# Searching among crystals of three elements for a crystal with a chosen minimum direct gap

Target for this search: a minimum direct gap of 1.997 eV, within 0.020 eV, among 10 crystals of three elements. Candidates are calculated in turn with rSCAN in GPAW 26.7.0. These results rest on structures relaxed earlier with rev-vdW-DF2.

Below, each candidate is listed with its known mean atomic mass.

| candidate | structure | mean atomic mass (u) |
|---|---|---|
| In2PI | P-6m2 | 96.9 |
| Ge4Se3S | Pm | 69.9 |
| W3MoSe8 | P-6m2 | 106.6 |
| GeSnSe2 | Pmc2_1 | 87.3 |
| Ga2PI | R3m | 74.3 |
| Ge3SnS4 | Pm | 58.1 |
| Ga2PBr | R3m | 62.6 |
| CdSnO2 | P4mm | 65.8 |
| Ga2PCl | R3m | 51.5 |
| Ga2PF | R3m | 47.4 |

Guiding the choice is a rule from earlier results for crystals of three elements: as mean atomic mass rises, minimum direct gap mostly falls.

The search begins with Ge4Se3S, which gives 1.181 eV. Since the result is too low, Ga2PCl is chosen next for its lower mean atomic mass of 51.5 u, and it gives 2.002 eV. With this result the crystal that was looked for has been found.